The task is to find, among 10 crystals that contain iron, a crystal whose Debye temperature is 352.7 K to within 5.0 K. Candidates are computed one by one with EAM in LAMMPS 22 Jul 2025.

The mean nearest-neighbour distance of each candidate is known from earlier calculations and is listed below.

```
candidate   structure  mean nearest-neighbour distance (Å)
Fe7W            Im-3m                               2.5042
FeCo3Ni4         P2/m                               2.4967
Fe6CoPt        P4/mmm                               2.4549
Fe2CoNi            Cm                               2.5097
FeNi5            Pmmm                               2.4462
Fe3Co4Ni5      P4/mmm                               2.5057
FeCo2Pd          Pmmm                               2.5223
FeNiPdPt         P2/m                               2.6034
Fe2Ni4CuPt       P2/m                               2.5107
Fe6CoPt          R-3m                               2.4465
```

We choose with a rule drawn from earlier results for crystals that contain iron: a larger mean nearest-neighbour distance mostly means a lower Debye temperature. We calculate Fe3Co4Ni5 first and obtain 398.4 K. Too high. The next candidate, FeCo2Pd, has a larger mean nearest-neighbour distance (2.5223 Å) and gives 331.6 K. From a straight line through the last two results, the target should lie at a mean nearest-neighbour distance of about 2.5171 Å. Among the remaining crystals, Fe2Ni4CuPt is closest with 2.5107 Å. Its result is 350.0 K. That matches 352.7 K within the tolerance, so this crystal is the one sought, found after three runs.